Target minimum direct gap for Si3GeO8 (P2/m) and the biaxial strain in the (001) plane that gets there

We want the biaxial strain in the (001) plane that brings the minimum direct gap of Si3GeO8 (P2/m) to 3.45 eV, give or take 0.03 eV. Calculations with LDA, run in GPAW, are used to find it. The geometries used here come from an earlier relaxation with PBE. Only -1, 0, +1 and +2 % are on offer as run settings.

Starting at 0 %, the result is 3.24 eV. Too low so far. A second run at +1 % is needed to see which way to move. Result: 3.06 eV. Drawing a straight line through the last two points puts the target near -1.2 %. We run the nearest available setting, -1 %, and get 3.44 eV. Inside the tolerance, so no further runs are needed. Three runs in all.